Biaxial strain in the (0001) plane as a route to a target mean nearest-neighbour distance in TaWSe3S (P3m1)

At what biaxial strain in the (0001) plane does the mean nearest-neighbour distance of TaWSe3S (P3m1) reach 2.527 Å within 0.001 Å? Runs with PBE+D3(BJ) in VASP settle this. Calculations are available only at -0.75, 0, +0.75 and +1.5 %, so the answer must be chosen from these settings.

Starting at 0 % gives 2.522 Å. It is known that stretching a crystal usually moves its atoms apart. The present value is too low, so the search moves to +1.5 % and obtains 2.532 Å. A straight line through the last two runs reaches the target near +0.75 %. The nearest available setting, +0.75 %, gives 2.527 Å. The target of 2.527 Å is thereby reached within the tolerance, after three runs in total.